Which of 12 crystals that contain selenium has a maximum zone-centre phonon frequency without LO shift of 317.26 cm⁻¹, within 6.00 cm⁻¹? I calculated the maximum zone-centre phonon frequency without LO shift with PET-OMat-S+D3(BJ) in UPET 0.3.1, one candidate at a time. Here is the volume per atom of each candidate, as found in earlier calculations.

```
candidate    structure  volume per atom (Å³)
W2TeSe3         Pmc2_1                21.264
W2MoSeS5            Cm                17.955
In8TeSe6S          R3m                29.734
Sb4Te3Se3         C2/m                29.008
GaIn3Se4          P3m1                28.206
GaIn3Se2S2        P3m1                26.642
Hg5Te3Se2           C2                32.807
In8Se5S3          P3m1                28.058
BiPTe2Se           R3m                27.236
In4Bi2Te8Se         Cm                30.699
TiSn2Se5S         P3m1                23.679
InBiSe3           C2/m                26.577
```

To pick the next candidate, I leaned on a pattern seen in earlier results for crystals that contain selenium: where the volume per atom is larger, the maximum zone-centre phonon frequency without LO shift is mostly lower. First up is GaIn3Se2S2, with a maximum zone-centre phonon frequency without LO shift of 281.26 cm⁻¹. Falling short of the target, I turned to a crystal with a smaller volume per atom, TiSn2Se5S at 23.679 Å³. It gives 320.86 cm⁻¹. That value is what I was looking for, so the search ends with this crystal.